# Control of the lattice parameter b of TiTaWN3 (Pm) by pressure

At which pressure does the lattice parameter b of TiTaWN3 (Pm) reach 2.893 Å, within 0.001 Å? We answer this with MACE-MPA-0 calculations in MACE 0.3.16. Calculations are available only at 0, 1.5, 3 and 4.5 GPa.

The run at 0 GPa returns 2.897 Å.

With the value too high, the next step follows from physics: pressure usually shortens the lattice parameters. Hence 3 GPa, giving 2.888 Å.

A straight line through the last two runs reaches the target at about 1.3 GPa. The nearest available setting, 1.5 GPa, gives 2.893 Å.

The result lies within tolerance, so the search stops after three runs.

The complete sequence of runs is given in the following table.

| pressure (GPa) | b (Å) |
|---|---|
| 0 | 2.897 |
| 3 | 2.888 |
| 1.5 | 2.893 |